Locating the pressure at which GaN (wurtzite) reaches a set volume per atom

We want the pressure at which GaN (wurtzite) has a volume per atom of 11.160 Å³, to within 0.020 Å³. The runs use Tersoff in LAMMPS 22 Jul 2025. The available settings are 0, 1.5, 3, 4.5 and 6 GPa. There are no runs at any other setting.

The first calculation, at 6 GPa, yields 11.075 Å³. We know that pressure lowers the volume per atom. With the current value too low, that points to 4.5 GPa, and the run there gives 11.147 Å³. That is close enough to 11.160 Å³, within the tolerance, so the search ends after two runs.